This part of the data set looks for a crystal among 10 crystals that contain lanthanum whose density of states near the Fermi level is 0.78 states/eV per atom, to within 0.01 states/eV per atom. Candidates are calculated one after the other with PBE in CP2K. Structural relaxation was done in a separate, earlier step with PBEsol, and the values here were computed on the resulting structures.

For every candidate, the mean atomic mass is known in advance and is listed in the following table.

```
candidate            mean atomic mass (u)
LaFeAsO (P4/nmm)                     71.4
LaGaCd (P-6m2)                      107.0
La2ScRuO6 (I4/m)                     52.0
La2TiNiO6 (P4/mmm)                   48.0
LaRu2As2 (I4/mmm)                    98.2
La3Ni2B2N3 (I4/mmm)                  59.8
KLaZrBiO6 (F-43m)                    57.4
LaRhGe3 (I4mm)                       91.9
La2ZrNiO6 (P4/mmm)                   52.4
LaFePO (P4/nmm)                      60.4
```

Among crystals that contain lanthanum, earlier results indicate that a higher mean atomic mass mostly goes with a higher density of states near the Fermi level, so the search was steered by the mean atomic mass of each candidate. The search begins with La2ScRuO6, and the calculation gives 0.41 states/eV per atom. Since the value lies below the target, the search moves to a higher mean atomic mass and takes LaRu2As2 (98.2 u), which yields 0.49 states/eV per atom. That result is too low, so the next candidate is a crystal with a higher mean atomic mass: LaGaCd, whose mean atomic mass is 107.0 u. It gives 0.78 states/eV per atom. That result matches the target of 0.78 states/eV per atom, so this crystal is the one that was sought.